### Finding the pressure that gives LuYSi2O7 (C2) a desired lattice parameter b

Using UPET with PET-OMat-S, we looked for the pressure at which LuYSi2O7 (C2) attains a lattice parameter b of 8.8586 Å, accepting results within 0.0090 Å. Runs are available at 0, 1.5, 3, 4.5 and 6 GPa and at no other settings.

At 0 GPa, the starting point, the result is 8.9629 Å. The value so far is too high. Since pressure usually shortens the lattice parameters, the next run moved to 3 GPa, which gave 8.8762 Å.

Since the previous step had not gone far enough, we moved further in the same direction, to 4.5 GPa, which gives 8.8298 Å. We could not find a setting within the tolerance of the target. The neighbouring settings 3 GPa and 4.5 GPa give results on either side of 8.8586 Å, and 3 GPa is the closer one at 8.8762 Å. A linear estimate between them reaches the target near 3.6 GPa.

We list the complete sequence of runs below, from first to last.

```
pressure (GPa)   b (Å)
0               8.9629
3               8.8762
4.5             8.8298
```